# Target density: a search through crystals of two elements

The question is which of 15 crystals of two elements has a density of 5.319 g/cm³, within 0.500 g/cm³. The density is calculated with PET-OMat-S in UPET, one candidate at a time.

The mean atomic mass is available for all candidates. The table shows it.

| candidate | structure | mean atomic mass (u) |
|---|---|---|
| Si7Ge5 | P3m1 | 47 |
| Si5Pb3 | Pmm2 | 95 |
| Cr5Fe | Cmmm | 53 |
| Ni3Se2 | R32 | 67 |
| NbW7 | P-4m2 | 172 |
| YNb | R-3m | 91 |
| LiPt2 | cubic Laves | 132 |
| SiN2 | Pa-3 | 19 |
| Si7Pb3 | I-4m2 | 82 |
| Cu3Au7 | C2 | 157 |
| BaSe | rock salt | 108 |
| Al4Co | I4/m | 33 |
| Si7Sn | P-43m | 39 |
| Ni2Ru | antifluorite | 73 |
| Nb2Si | CdI2 type | 71 |

Earlier results cover crystals of two elements. Within this group, the density is mostly higher when the mean atomic mass is higher. This trend guides the next choice.

The first candidate is YNb. Its density comes out as 6.458 g/cm³.

Too high. The next pick is Si7Pb3, whose mean atomic mass is lower, at 82 u. It gives 5.260 g/cm³.

The tolerance is met. This crystal is the result of the search.